For Cs2PtF6 (Fm-3m), the share of F replaced by Cl is varied until the mean nearest-neighbour distance is within 0.02 Å of 2.39 Å. All runs use r2SCAN+SOC in the unnamed plane-wave code. No runs are provided outside the set 0, 16.7, 50, 83.3 and 100 %.

A first calculation at 100 % gives 2.64 Å. The search started at an end of the setting range. That run gave a value above the target, so the remaining candidates all lie on one side of it. 50 % is next and gives 2.40 Å. This is within the tolerance, and the search ends.